Which of 9 crystals of three elements has an effective hole mass of 1.0 mₑ, within 0.2 mₑ? I calculate the effective hole mass with PBE+U in VASP 6.6.1, one candidate at a time. The crystal structures used here had already been relaxed with PBEsol. I start from the band gap of each candidate, known from earlier calculations:

<table>
<tr><th>candidate</th><th>band gap (eV)</th></tr>
<tr><td>Zn3CdO4 (Amm2)</td><td>0.87</td></tr>
<tr><td>CrBiO3 (R32)</td><td>1.23</td></tr>
<tr><td>Ca3ZnF8 (Cmmm)</td><td>6.31</td></tr>
<tr><td>HfZnO3 (R32)</td><td>3.76</td></tr>
<tr><td>W3MoS12 (P4)</td><td>0.90</td></tr>
<tr><td>GaFe3O6 (R3)</td><td>2.03</td></tr>
<tr><td>CdZnS2 (P3m1)</td><td>1.49</td></tr>
<tr><td>MgCoF4 (Cmmm)</td><td>3.88</td></tr>
<tr><td>W3MoSe12 (P4)</td><td>0.37</td></tr>
</table>

For crystals of three elements, earlier results suggest that the effective hole mass is mostly larger where the band gap is larger. I let this guide the search. First I calculate Zn3CdO4, which gives 0.6 mₑ. The result lies below the target. Next I take CrBiO3, with a larger band gap of 1.23 eV, and obtain 1.1 mₑ. This candidate is the one I wanted, found after two runs.